Search over strain along [001] under uniaxial stress for a target mean nearest-neighbour distance of Sn3Pb3Te5S (Pmmm)

The question was at which strain along [001] under uniaxial stress the mean nearest-neighbour distance of Sn3Pb3Te5S (Pmmm) reached 3.157 Å, within 0.001 Å. I answered it with calculations using PBE in the unnamed plane-wave code. The set of settings open to calculation was -0.75, 0, +0.75 and +1.5 %, and nothing else.

My first run was at 0 %. It gave 3.160 Å. Since stretching a crystal usually moves its atoms apart and the current value was too high, the next run went to -0.75 %. That run gave 3.157 Å. That was within the tolerance of the target, so the search stopped there.